# Finding the pressure that gives Lu2BiN (P4/nmm) a chosen lattice parameter a

What pressure gives Lu2BiN (P4/nmm) a lattice parameter a of 4.359 Å, within 0.005 Å? PBEsol calculations in the unnamed code provide the answer. Calculations are available only at 0, 2, 4 and 8 GPa.

The first result, at 2 GPa, is 4.375 Å.

The value so far is too high. Since pressure usually shortens the lattice parameters, the next setting is 4 GPa, which gives 4.349 Å. No setting meets the target of 4.359 Å. It lies between the results for 2 GPa and 4 GPa, and the closer of these is 4 GPa with 4.349 Å. Linear interpolation places the target near 3.2 GPa.